### Selection of crystals of space group Amm2 by volume per atom

The search seeks, among 10 crystals of space group Amm2, one with a volume per atom of 9.44 Å³ to within 0.10 Å³, calculating each candidate in turn with LDA+U in SIESTA.

Each candidate's mean atomic mass, known in advance, is given below.

| candidate | mean atomic mass (u) |
|---|---|
| Li8SiSnO8 | 18.35 |
| Mg2CrMoO8 | 27.05 |
| Li8ZrSnO8 | 21.86 |
| Ca2TiSnO6 | 34.27 |
| CrW2MoO12 | 44.23 |
| Li8TiSnO8 | 19.45 |
| HfTiGe2O6 | 46.76 |
| Li8GeSnO8 | 20.83 |
| TiSnPb2O6 | 67.70 |
| Li8SnPbO8 | 28.30 |

For crystals of space group Amm2, earlier results indicate that the volume per atom mostly rises with the mean atomic mass: a higher mean atomic mass usually means a larger volume per atom. This informs the selection. The first calculation, of Li8SnPbO8, yields 10.45 Å³. The value is too high. Li8SiSnO8 is calculated next, because its mean atomic mass of 18.35 u is lower. The result is 9.49 Å³. This crystal meets the criterion, and the search concludes after two runs.